This section searches 11 crystals of space group Pmm2 that contain nitrogen for a longitudinal speed of sound of 6.52 km/s within 0.20 km/s. Each candidate is calculated in turn with SevenNet-l3i5 in SevenNet 0.13.0. We start from the known mean atomic mass of the candidates, listed below.

| candidate | mean atomic mass (u) |
|---|---|
| AlIn5As4N2 | 77 |
| VWN2 | 66 |
| TiMoN2 | 43 |
| In6As4PN | 86 |
| Zr2HfVN4 | 58 |
| Zr2HfMoN4 | 64 |
| TiCrN2 | 32 |
| Zr2HfTiN4 | 58 |
| TiVN2 | 32 |
| WMoN2 | 77 |
| Zr2TeN | 81 |

Earlier results for crystals of space group Pmm2 that contain nitrogen show that those with a higher mean atomic mass mostly have a lower longitudinal speed of sound. This guides the choice of candidates. We begin with TiVN2, which gives 9.05 km/s. This is too high, so we turn to a crystal with a higher mean atomic mass: Zr2HfVN4, with 58 u, which gives 6.79 km/s. To bring the result down, we take a crystal with a higher mean atomic mass, namely VWN2 at 66 u. Its result is 6.64 km/s. With this value within the tolerance, the search has found its crystal after three runs.